We search for the biaxial strain in the (010) plane that brings the density of AlGaIn2As4 (Pm) to 4.81 g/cm³ ± 0.01 g/cm³. All runs use PBE in GPAW. Runs are possible only at 0, +0.75, +1.5 and +2.25 %.

A first calculation at 0 % yields 4.92 g/cm³.

The current result is too high. It is known that stretching a crystal usually lowers its density. This points to +1.5 %, which gives 4.82 g/cm³. This is within the tolerance, so the search ends.